# Searching crystals that contain arsenic for a chosen formation energy

Candidates are calculated one after another until one has a formation energy of -0.346 eV/atom, within 0.010 eV/atom. The pool holds 9 crystals that contain arsenic. The method is PBE+D3 in VASP 6.6.1. The mean atomic mass of each candidate is already known. The table lists it.

```
candidate,mean atomic mass (u)
CdSnAs2 (I-42d),95.24
Ga3SbAs2 (I-4m2),80.13
Al4As2S3 (P-6m2),39.33
LiAsSe2 (P4/mmm),59.95
Al3SbAs2 (I-4m2),58.76
AlGaIn2As4 (P-42m),78.25
In3SbAs2 (I-4m2),102.68
LiAsSe2 (C2/m),59.95
As2Se3 (R-3m),77.35
```

For crystals that contain arsenic, the mean atomic mass and the formation energy tend to rise together. A higher mean atomic mass usually means a higher formation energy. The search uses this pattern. The calculation for Al4As2S3 comes first. Its formation energy is -0.504 eV/atom. The result falls short. Next comes Al3SbAs2, with a higher mean atomic mass of 58.76 u. The calculation gives -0.343 eV/atom. The crystal matches the target within the tolerance. No further candidates are needed.